Screening crystals that contain molybdenum by longitudinal speed of sound

We search 14 crystals that contain molybdenum for a longitudinal speed of sound of 4.61 km/s within 0.10 km/s, computing one candidate at a time with PET-MAD-S 1.6 in UPET.

Previous calculations supply the mean nearest-neighbour distance of all candidates, listed below.

| candidate | mean nearest-neighbour distance (Å) |
|---|---|
| ZrMoSiC (R3m) | 2.30 |
| Nb2Mo (P-3m1) | 2.80 |
| Mo2Si3C5 (Imm2) | 1.91 |
| Ti3W2MoSi3 (I4mm) | 2.64 |
| W3MoSi8 (Immm) | 2.59 |
| WMoAs2P2 (Cm) | 2.37 |
| TiWMoC2 (R3m) | 2.11 |
| Cu6MoSnS8 (Pm) | 2.28 |
| Ti2WMoO8 (Cm) | 1.86 |
| TiNb2MoS8 (Pm) | 2.39 |
| Zr2MoCN2 (P3m1) | 2.21 |
| NbMo (Cmme) | 2.73 |
| Nb4W3Mo (Pm) | 2.77 |
| Ti4MoC2N3 (R3m) | 2.12 |

Past results for crystals that contain molybdenum guide the search. In these crystals a larger mean nearest-neighbour distance mostly means a lower longitudinal speed of sound. Zr2MoCN2 comes first, with a longitudinal speed of sound of 7.35 km/s. Since the value exceeds the target, Nb2Mo comes next, with a larger mean nearest-neighbour distance of 2.80 Å. It gives 4.56 km/s. The value is close enough to 4.61 km/s, so this crystal is the answer.